Thickness of a film with (11-20) faces as a handle on the ionisation energy of Cd2TeSe (P3m1)

The goal is an ionisation energy of 5.851 eV, within 0.010 eV, for Cd2TeSe (P3m1). The setting to adjust is the thickness of a film with (11-20) faces, and each run uses LDA in VASP 6.6.1. For this exercise, the available settings are limited to 4.4, 6.6, 8.8 and 11 Å.

At 11 Å, the first run gives 5.596 eV.

Since the starting setting was an extreme one and its result came out too low, the search can only move in one direction. Trying 6.6 Å gives 5.785 eV.

Continuing in the same direction, a run at 4.4 Å yields 5.856 eV.

Since this is within the tolerance, no further runs are needed. In total the search took three runs.